We ask at which biaxial strain in the (0001) plane the volume per atom of NbVCN (P3m1) reaches 9.90 Å³, within 0.04 Å³, and answer with PET-OMat-S calculations in UPET. Runs are available at -3, -1.5, 0, +1.5 and +3 % and at no other setting.

We start at -3 % and obtain 9.61 Å³. The value so far is too low. Since stretching a crystal usually gives it more volume, the search moves to -1.5 %, which gives 9.81 Å³. The last step goes the right way but not far enough, so we continue to 0 %. It gives 10.01 Å³. Settings -1.5 % and 0 % are neighbours, and their results enclose the target of 9.90 Å³. Neither result lies within the tolerance, so the search stops without a match. The nearest result belongs to -1.5 % (9.81 Å³), and a straight line between the two reaches 9.90 Å³ at roughly -0.8 %.

The table that follows summarizes the runs above, ordered as we make them.

| strain (%) | volume per atom (Å³) |
|---|---|
| -3 | 9.61 |
| -1.5 | 9.81 |
| 0 | 10.01 |